### Minimum direct gap of SiO2 (P3_121) versus biaxial strain in the (0001) plane: search for a target value

For SiO2 (P3_121), the biaxial strain in the (0001) plane giving a minimum direct gap of 5.842 eV (within 0.004 eV) is determined by PBE calculations in GPAW 26.7.0. The available settings are limited to -0.75, 0, +0.75 and +1.5 %.

The first run, at -0.75 %, gives 5.925 eV. With the value of the first run too high at the extreme setting, the search can proceed in one direction only. It continues with +0.75 %, giving 5.870 eV. The last two runs, joined by a straight line, point to about +1.51 %. The nearest setting, +1.5 %, gives 5.840 eV. The result meets the target of 5.842 eV within tolerance, so the search stops here, after three runs.